Selection by effective hole mass among crystals of space group I4_1md

PBE calculations in VASP 6.6.1, one candidate at a time, seek an effective hole mass of 2.334 mₑ (within 0.070 mₑ) among 11 crystals of space group I4_1md.

Earlier calculations provide the minimum direct gap of every candidate, listed below.

```
candidate,minimum direct gap (eV)
SiPbO4,0.40
Bi2TeS2,1.42
ScTaO4,3.42
Au2BrCl,1.99
TiSiO4,1.56
HfTiO4,2.43
NaBiSeS,0.88
TaAlO4,2.62
YTaO4,3.58
HfGeO4,1.78
NbNO,1.50
```

In earlier results for crystals of space group I4_1md, the effective hole mass is mostly larger where the minimum direct gap is larger. Candidates are chosen accordingly.

The first candidate is TiSiO4, with an effective hole mass of 1.653 mₑ.

The result is too low, so HfTiO4 follows, with a larger minimum direct gap of 2.43 eV. It yields 2.368 mₑ.

This crystal meets the target 2.334 mₑ within the tolerance and ends the search after two runs.